## Selection of a crystal by maximum zone-centre phonon frequency without LO shift from crystals that contain cadmium

This search runs through 14 crystals that contain cadmium one at a time, calculating the maximum zone-centre phonon frequency without LO shift with SevenNet-0 in SevenNet, until one gives 578.5 cm⁻¹ within 30.0 cm⁻¹. Earlier calculations give the volume per atom of each candidate:

| candidate | volume per atom (Å³) |
|---|---|
| ZnCd2HgSe4 (P3m1) | 28.6 |
| CdO (wurtzite) | 17.0 |
| In2Cd3O6 (R3m) | 15.6 |
| Cd6Te3SeS2 (P31m) | 31.7 |
| ZnCd4Te4Se (R3m) | 33.7 |
| MgCdCu2O4 (P3m1) | 12.6 |
| CdSi2GeO7 (C2) | 11.3 |
| ZnCdTeSe (P3m1) | 29.7 |
| Cd2CuGeO4 (Cm) | 14.3 |
| Cd2TeSe (P3m1) | 33.1 |
| MgZn2Cd3O6 (P3m1) | 14.6 |
| HfCdSi2O7 (C2) | 12.6 |
| Mg2CdWO6 (Imm2) | 15.8 |
| In2CdSnO6 (P-6m2) | 14.2 |

The search is guided by earlier results for crystals that contain cadmium, in which a larger volume per atom mostly came with a lower maximum zone-centre phonon frequency without LO shift.

For MgZn2Cd3O6, the first candidate, the maximum zone-centre phonon frequency without LO shift is 547.9 cm⁻¹.

Too low. A crystal with a smaller volume per atom is chosen, In2CdSnO6 (14.2 Å³), and gives 656.9 cm⁻¹.

This is too high, so the next candidate has a larger volume per atom: Cd2CuGeO4, with 14.3 Å³. It gives 628.6 cm⁻¹.

Outcome: no crystal found. Taken together, the results and the search rule put the expected volume per atom between 14.3 Å³ and 14.6 Å³. None of the candidates not yet computed falls in this interval. Closest value obtained: 547.9 cm⁻¹, for MgZn2Cd3O6.